What biaxial strain in the (001) plane gives FeNi2Pt (Pmmm) the wanted Fermi velocity

Aim of these runs: find the biaxial strain in the (001) plane at which the Fermi velocity of FeNi2Pt (Pmmm) comes to 2.87 ×10⁵ m/s within 0.02 ×10⁵ m/s. Method: AM05, program: SIESTA. Structure relaxation was done earlier, with LDA. The settings available to me are -2.4, -1.2, 0, +1.2 and +2.4 %, and no others.

Starting point: 0 %, giving 2.71 ×10⁵ m/s. Too low, and the direction is unknown after one run. Second run at +1.2 %: 2.61 ×10⁵ m/s. From a straight line through the last two runs the target should lie at about -1.9 %. At -2.4 %, the closest I can use, I get 2.88 ×10⁵ m/s. That is inside the tolerance, and I need no further runs.

Below is each run from the steps above, kept in the order I carried them out.

```
strain (%)  mean Fermi velocity (×10⁵ m/s)
0                                     2.71
1.2                                   2.61
-2.4                                  2.88
```